Selecting from crystals of space group P-62m by band gap

The aim is to find, among 11 crystals of space group P-62m, one with a band gap of 2.375 eV (tolerance 0.080 eV). Candidates are calculated one by one using HSE06@PBE in GPAW. The calculations use structures previously relaxed with a different method, r2SCAN.

Each candidate's mean atomic mass, known in advance, is as follows.

| candidate | mean atomic mass (u) |
|---|---|
| Ca2PH3O6 | 17.51 |
| NaCaP | 31.35 |
| Rb5NaSe3 | 76.36 |
| K5NaS3 | 34.96 |
| Ba2H3Se6N | 63.79 |
| CaLiP | 26.00 |
| Zn2SnF6 | 40.38 |
| K5NaSe3 | 50.60 |
| Rb5AgTe3 | 102.00 |
| Na5AgTe3 | 67.29 |
| K5NaTe3 | 66.81 |

For crystals of space group P-62m, earlier results link a higher mean atomic mass to a smaller band gap in most cases, so candidates were chosen with this in mind.

First candidate: K5NaSe3, 1.966 eV.

As the result falls short of the target, the next candidate has a lower mean atomic mass. K5NaS3 (34.96 u) yields 2.342 eV.

The search ends with this crystal, whose result is within the tolerance.